Calculations (MS0, VASP) are used to find at which pressure the density of AgPN2 (I-42d) equals 6.42 g/cm³, to within 0.02 g/cm³. The available settings are limited to 0, 4, 8, 12 and 16 GPa.

A first run at 8 GPa gives 6.55 g/cm³.

Because pressure raises the density, and the value obtained so far is too high, the search was moved to 0 GPa. This run gave 6.31 g/cm³.

A straight line through the last two runs reaches the target at about 3.7 GPa. The nearest available setting, 4 GPa, gives 6.43 g/cm³.

This falls within the tolerance, so no further settings were tried.